### Matching a target band gap within crystals that contain silicon

Which of 10 crystals that contain silicon comes to a band gap of 3.45 eV, give or take 0.20 eV? To find out, HSE06 calculations in the unnamed code are run for one candidate at a time. The crystal structures used here had been relaxed beforehand with PBEsol. The following table lists the candidates with the mean atomic mass of each, taken as known.

\begin{tabular}{lr}
\hline
candidate & mean atomic mass (u) \\
\hline
SiGe3 (P-4m2) & 61 \\
SnSiO4 (Cmmm) & 35 \\
HfTiSiSnO8 (I-4m2) & 42 \\
SiGeO4 (P-3m1) & 27 \\
SiC4 (R-3m) & 15 \\
Si3Ge3N8 (Pm) & 30 \\
SnSiO4 (F-43m) & 35 \\
Si6Ge7Sn (C2) & 57 \\
Si2N2O (Cmc2\_1) & 20 \\
SiGe3PbC5 (R3m) & 51 \\
\hline
\end{tabular}

Among crystals that contain silicon, a higher mean atomic mass has generally gone together with a smaller band gap in earlier results, which helps to decide which candidate to try.

The crystal SiGe3 comes first, and its band gap turns out to be 0.91 eV. The value is too low, which points to a lower mean atomic mass. The next choice, HfTiSiSnO8 at 42 u, yields 4.26 eV. A straight line through the last two results puts the target at a mean atomic mass of about 47 u. Of the candidates left, SiGe3PbC5 comes nearest, at 51 u, and gives 1.21 eV. The search ends here without a match. Taken together, the results so far and the rule that guided the search place the mean atomic mass of the wanted crystal between 42 u and 51 u, yet none of the untried candidates falls in that range. The closest value found was that of HfTiSiSnO8, at 4.26 eV.